Question: which of 10 crystals that contain indium has a mean nearest-neighbour distance of 1.94 Å, within 0.03 Å? We calculate the mean nearest-neighbour distance one candidate at a time, using PW91 in VASP. Each candidate comes with a known mean atomic mass, shown here.

```
candidate            mean atomic mass (u)
GaInS3 (R3c)                        56.14
Ti2InC (P6_3/mmc)                   55.64
Al2GaInO6 (R3)                      33.45
AlGaIn2SbAs3 (Pmm2)                 84.11
In2AsP (Cm)                         83.88
Sc2GaInO6 (R3)                      37.04
GaInN2 (P-4m2)                      53.14
Ga2InAsN2 (P3m1)                    59.53
V2InC (P6_3/mmc)                    57.18
InCuO2 (R-3m)                       52.59
```

Earlier results for crystals that contain indium show a trend. Those with a higher mean atomic mass mostly have a larger mean nearest-neighbour distance. We use this to guide the choice.

Candidate 1 is GaInS3. It gives 2.43 Å.

Above target. The next choice is Al2GaInO6, with a lower mean atomic mass of 33.45 u. Its result is 1.92 Å.

Al2GaInO6 meets the target with 1.92 Å. The search took two runs.